To find the pressure giving AlPO4 (I-4) a density of 2.115 g/cm³ (tolerance 0.050 g/cm³), a series of PBEsol calculations was carried out in ABINIT. Calculations are available only at 0, 4, 8 and 12 GPa.

At 8 GPa, the first calculation gives 2.903 g/cm³. At this stage the result is too high. It is known that pressure raises the density, so the search moved to 0 GPa, which gave 2.145 g/cm³. This meets the target within the tolerance, so the search is complete after two runs.